Searching among crystals that contain silicon for a given band gap

With vdW-DF in SIESTA, the band gap of 8 crystals that contain silicon is calculated in turn to find one within 0.200 eV of 4.069 eV.

Earlier calculations give the formation energy of each candidate:

```
candidate         formation energy (eV/atom)
MoSi2C3 (P3m1)                          0.05
Mg8Si3Ge (Pm-3m)                       −0.23
NbSi2C3 (P3m1)                         −0.05
SiGeSnO6 (P1)                          −1.82
ZrSi2 (Cmcm)                           −0.51
ZnSiN2 (R3m)                           −0.63
Co2Ni2Si3Ge (Pm)                       −0.28
SiO2 (P3_221)                          −2.72
```

The choice is guided by earlier results for crystals that contain silicon: where the formation energy is higher, values of band gap are mostly lower.

The search starts with Mg8Si3Ge: 0.408 eV. That is too low, so a crystal with a lower formation energy comes next: SiGeSnO6, with −1.82 eV/atom. It gives 2.462 eV. Too low. Moving to a lower formation energy, the next candidate is SiO2 (−2.72 eV/atom), which yields 5.794 eV. After three runs, the search ends without a match. The formation energy sought lies between −2.72 eV/atom and −1.82 eV/atom, and none of the remaining candidates has a value there. The nearest was SiGeSnO6's, at 2.462 eV.